### Dependence of the maximum zone-centre phonon frequency without LO shift of C (single layer) on strain along a shortest lattice vector under uniaxial stress

Calculations with PET-MAD-S 1.6 in UPET serve to find the strain along a shortest lattice vector under uniaxial stress that brings the maximum zone-centre phonon frequency without LO shift of C (single layer) to 1338 cm⁻¹, to within 4 cm⁻¹. Calculations are available only at -3, -1.5, 0, +1.5 and +3 %, so the answer must be chosen from these settings.

At +1.5 %, the starting point, the result is 1362 cm⁻¹. The result lies above the target, but one run cannot tell which way the setting should move. A run at -1.5 % gives 1399 cm⁻¹. A straight line through the two latest results gives about +3.4 % for the target. The nearest available setting, +3 %, yields 1340 cm⁻¹. With this result inside the tolerance, the search stops.